## Finding a crystal with a set maximum zone-centre phonon frequency without LO shift among crystals that contain vanadium

Out of 11 crystals that contain vanadium, we want the one with a maximum zone-centre phonon frequency without LO shift of 550.50 cm⁻¹ within 20.00 cm⁻¹. The maximum zone-centre phonon frequency without LO shift comes from SevenNet-0 calculations in SevenNet, done candidate by candidate. The table below lists the mean nearest-neighbour distance of each candidate, taken from earlier calculations.

```
candidate  structure  mean nearest-neighbour distance (Å)
TaVS5           Amm2                                2.295
VNi4Si10        R-3m                                2.333
YVRu2         P4/mmm                                2.688
VCr2Sn       Heusler                                2.636
TaVIr2O8        Cmm2                                1.983
V3Mo2           R-3m                                2.619
Nb2VW3          Cmmm                                2.675
ZrNbV2N4      P4/mmm                                2.159
VIn2CS         P-6m2                                2.424
V4AsC2Cl       P-6m2                                2.209
VWO5            Amm2                                1.900
```

For crystals that contain vanadium, earlier results show a maximum zone-centre phonon frequency without LO shift that is mostly lower where the mean nearest-neighbour distance is larger. We let this guide which candidate to try.

The first candidate is VWO5. Its maximum zone-centre phonon frequency without LO shift comes out as 742.27 cm⁻¹.

That is too high, so next we take a crystal with a larger mean nearest-neighbour distance: ZrNbV2N4, whose mean nearest-neighbour distance is 2.159 Å. It gives 563.56 cm⁻¹.

The result lies within the tolerance, so this crystal is the one we wanted.